To find which of 12 crystals of three elements reaches a minimum direct gap of 2.259 eV (within 0.200 eV), I ran r2SCAN in the unnamed code on one candidate after another.

For each candidate, the mean nearest-neighbour distance is known from earlier calculations and is shown below.

| candidate | mean nearest-neighbour distance (Å) |
|---|---|
| Ca5ZnO6 (Amm2) | 2.2027 |
| BaCu2S2 (I4/mmm) | 2.5655 |
| Pb2SeS (P4mm) | 2.9372 |
| InAlN2 (P-3m1) | 2.0099 |
| Al4GaAs5 (Cm) | 2.4569 |
| Si2SnO6 (C222) | 1.6450 |
| K2GeF6 (P-3m1) | 2.0321 |
| ThSO (P4/nmm) | 2.5957 |
| HfSi7C8 (Pm) | 1.8945 |
| TaIrGe (half-Heusler) | 2.5910 |
| K2CrO4 (Cmcm) | 1.9471 |
| LaNbO4 (I4_1/a) | 1.9736 |

Among crystals of three elements, a larger mean nearest-neighbour distance has mostly gone with a smaller minimum direct gap in earlier results. I relied on that when picking candidates.

I began with K2CrO4. Its minimum direct gap comes out at 3.436 eV. This is too high, so a crystal with a larger mean nearest-neighbour distance is next: Ca5ZnO6, with 2.2027 Å. It gives 2.893 eV. The straight line through the last two points hits the target around a mean nearest-neighbour distance of 2.5011 Å. Al4GaAs5 is closest among the rest, with 2.4569 Å, and gives 2.209 eV. This crystal is the one I was searching for.